Here I looked for the biaxial strain in the (001) plane that gives BP (zinc blende) a longitudinal speed of sound of 11.19 km/s, allowing a deviation of 0.04 km/s. All runs used PBEsol in Quantum ESPRESSO. One thing to be aware of is that the setting cannot be varied freely. Runs are possible at -3, -1.5, 0, +1.5 and +3 % and at no other values.

The first run, at 0 %, gives 11.35 km/s. This is above the target. With only one point it is not clear in which direction to move, so I tried +3 % next, which gives 10.95 km/s.

The last two points, joined by a straight line, hit the target at about +1.2 %. The nearest setting to that is +1.5 %, which comes out at 11.16 km/s. That is close enough to 11.19 km/s, so no further runs were needed.